# A crystal with a chosen mean nearest-neighbour distance among crystals that contain oxygen

Among 10 crystals that contain oxygen, the task is to find one with a mean nearest-neighbour distance of 2.2037 Å, within 0.0100 Å. Candidates were run with SevenNet-l3i5 in SevenNet, one by one.

The candidates are listed below together with their mean atomic mass, which was already available.

```
candidate              structure  mean atomic mass (u)
MgZn2CdO4                     P1                 41.43
HfSi3Ge2Sn2O16              Pmm2                 37.56
GaInO3                       R-3                 46.51
CaSn2PbO6                 P4/mmm                 58.07
ZrPb2O4                   I4/mmm                 81.37
Hf2SiSnO8                   Imm2                 52.65
CaTaO3          cubic perovskite                 53.80
SiGeO4                    Pmn2_1                 27.45
BaSrO2                    P4/mmm                 64.24
Ba2TaInO6                  Fm-3m                 66.64
```

Among crystals that contain oxygen, a higher mean atomic mass has mostly gone with a larger mean nearest-neighbour distance in earlier results, and the search uses this. The search begins with GaInO3, which gives 2.0103 Å. The value falls short, which points to a crystal with a higher mean atomic mass. Next is CaSn2PbO6 (58.07 u), giving 2.2096 Å. That settles it. This crystal is the one looked for, after two runs in total.